The target is a mean nearest-neighbour distance of 1.938 Å ± 0.002 Å for GeC (wurtzite). The biaxial strain in the (0001) plane is varied, and each setting is evaluated with LDA in Quantum ESPRESSO. Only the settings -2.25, -1.5, -0.75 and 0 % can be used for the runs.

At 0 %, the first calculation yielded 1.958 Å. Because stretching a crystal usually moves its atoms apart, a result that is too high indicates on which side the next setting lies. −1.5 % was therefore run, giving 1.937 Å. With this result inside the tolerance, the search was concluded after two runs. Interpolation between the runs indicates that exactly 1.938 Å would be reached at about −1.429 %.